### Which biaxial strain in the (0001) plane gives Ti3NiCu2S8 (R-3m) the desired maximum atomic spin moment

The goal is a maximum atomic spin moment of 0.802 μB for Ti3NiCu2S8 (R-3m), within 0.007 μB. We vary the biaxial strain in the (0001) plane and calculate with PBE in GPAW 26.7.0. Calculations are available only at -1.6, -0.8, 0, +0.8 and +1.6 %.

We start at 0 %. This gives 0.823 μB. The value lies above the target. A second run, at −1.6 %, gives 0.748 μB and shows the direction.

A straight line through the last two points meets the target near −0.45 %. We take −0.8 %, the nearest setting, which gives 0.789 μB. Between the neighbouring settings −0.8 % and 0 %, the result passes through the target of 0.802 μB. Neither setting is within the tolerance. The nearest result is 0.789 μB at −0.8 %. By linear interpolation, the target would be reached at about −0.49 %.